The question is which biaxial strain in the (0001) plane brings the density of AlSb (wurtzite) to 4.216 g/cm³, within 0.009 g/cm³. Calculations with PBEsol in VASP 6.6.1 answer it. Runs are possible only at -1.5, -0.75, 0, +0.75 and +1.5 %.

Starting at −0.75 % yields 4.260 g/cm³.

So far the result is too high. Since stretching a crystal usually lowers its density, the next setting is 0 %. It gave 4.212 g/cm³. This is within the tolerance. The search ends.